We want to find, among 11 crystals of space group P-4m2 that contain antimony, one with a Young's modulus of 45.0 GPa give or take 5.0 GPa. Each candidate is calculated in turn using the unnamed code with PBEsol. Earlier calculations give the formation energy of all candidates, collected in the following table.

<table>
<tr><th>candidate</th><th>formation energy (eV/atom)</th></tr>
<tr><td>GaIn3Sb2As2</td><td>-0.1172</td></tr>
<tr><td>AlGaIn2Sb4</td><td>-0.0773</td></tr>
<tr><td>In2Cu2SnSb</td><td>0.0043</td></tr>
<tr><td>AlGa3Sb4</td><td>-0.1159</td></tr>
<tr><td>In2SbAs</td><td>0.0229</td></tr>
<tr><td>ZrTiCo2Sb2</td><td>-0.7510</td></tr>
<tr><td>Zr2GaSb3</td><td>-0.6536</td></tr>
<tr><td>Hf2AgSb3</td><td>-0.3843</td></tr>
<tr><td>V2AgSb3</td><td>0.0407</td></tr>
<tr><td>In2Ni2SnSb</td><td>-0.1867</td></tr>
<tr><td>Zr2AlSb3</td><td>-0.6361</td></tr>
</table>

The search draws on a trend seen in earlier results for crystals of space group P-4m2 that contain antimony: a higher formation energy mostly comes with a lower Young's modulus.

We start with AlGaIn2Sb4, which gives 60.3 GPa. Above target. Going to a higher formation energy, we calculate In2Cu2SnSb (0.0043 eV/atom) and get 45.3 GPa. That matches 45.0 GPa within the tolerance, so this crystal is the one, found after two runs.